# Band gap as a selection criterion within crystals that contain oxygen

The question here is which of 12 crystals that contain oxygen has a band gap of 2.450 eV, within 0.200 eV. The band gap was calculated with MS2 in GPAW, for one candidate at a time. All structures were taken from an earlier relaxation with PBEsol. The table below lists the mean atomic mass of each candidate, which is already known.

```
candidate     structure  mean atomic mass (u)
SiGeO4               C2                 27.45
ScCuTeO            Pmm2                 63.03
LaTaO4            I-4m2                 63.98
ZrGeO4           I4_1/a                 37.98
LuAlO3             P3m1                 49.99
CsRbO2             Imm2                 62.59
AlGaIn2O6         P-6m2                 42.23
MgZn8CdO10         P3m1                 40.99
Li3AlGa2S3O3         P1                 27.62
Ba2ZnTeO6         Fm-3m                 56.36
Ba2ZnWO6          Fm-3m                 61.99
TiO2           P4_2/nmc                 26.62
```

For crystals that contain oxygen, earlier results indicate that the band gap is mostly smaller where the mean atomic mass is higher. The choice of candidates follows this trend.

For the first candidate, Ba2ZnWO6, the calculation yields a band gap of 3.128 eV. The value lies above the target. A crystal with a higher mean atomic mass is therefore next: LaTaO4, whose mean atomic mass is 63.98 u. It gives 2.556 eV. This crystal satisfies the target of 2.450 eV, which ends the search.